Here the question is which of 10 crystals that contain phosphorus reaches a maximum zone-centre phonon frequency without LO shift of 331 cm⁻¹ within 10 cm⁻¹, answered by calculating one candidate at a time with MACE-MPA-0 in MACE 0.3.16.

Below, the candidates are listed together with their mean atomic mass, which is known beforehand.

| candidate | mean atomic mass (u) |
|---|---|
| BaMgPCl (P4/nmm) | 57 |
| InB6Sb5P2 (R3m) | 61 |
| CdNiPCl (I-4m2) | 59 |
| MgAgP (Pnma) | 54 |
| K4BiPO5 (Amm2) | 43 |
| TaNb3P4 (Pmmm) | 73 |
| GaB2P3 (P3m1) | 31 |
| K2Ta2P3Cl3 (Amm2) | 64 |
| MgGePN (P3m1) | 35 |
| KNa2PS4 (I-42m) | 31 |

The choice of candidates was guided by earlier results for crystals that contain phosphorus, in which those with a higher mean atomic mass mostly show a lower maximum zone-centre phonon frequency without LO shift.

For CdNiPCl, the first candidate, the result is 361 cm⁻¹. Too high. A crystal with a higher mean atomic mass is chosen, InB6Sb5P2 (61 u), and gives 572 cm⁻¹. This step, to InB6Sb5P2, took the result away from the target despite the rule of thumb, and the mean atomic mass is therefore not all that matters. As the value is above the target, TaNb3P4 is chosen next for its higher mean atomic mass of 73 u, and it gives 335 cm⁻¹. The search thus ends with this crystal, which meets the target within the tolerance.